**The volume per atom across crystals that contain phosphorus and the search for a target value**

We search 11 crystals that contain phosphorus for a volume per atom of 24.50 Å³. The tolerance is 0.40 Å³. Candidates are calculated one at a time with MACE-MPA-0 in MACE 0.3.16.

For each candidate, the mean atomic mass is already known:

\begin{tabular}{lr}
\hline
candidate & mean atomic mass (u) \\
\hline
AlGa3P4 (P3m1) & 45.01 \\
B4P3N (Pm-3m) & 18.77 \\
AlGaIn2P4 (R3m) & 56.28 \\
Zn2Ge2Sb3P (C2) & 84.03 \\
Al5SbP4 (I-4) & 38.06 \\
Ga3As2P (I-4m2) & 65.00 \\
NiMoP2 (P-3m1) & 54.15 \\
Mn2Cd2AsP (P4mm) & 73.43 \\
In5P4N (R3m) & 71.20 \\
TiP (P6\_3/mmc) & 39.42 \\
Ga3InAs3P (Amm2) & 72.47 \\
\hline
\end{tabular}

We know something from earlier results. In crystals that contain phosphorus, the volume per atom is mostly larger when the mean atomic mass is higher. The search uses this.

1. We start with TiP. The result is 15.41 Å³.
2. Below the target, so we move to a higher mean atomic mass. Ga3InAs3P (72.47 u) yields 24.52 Å³.

This is the crystal we wanted. No further candidates are needed.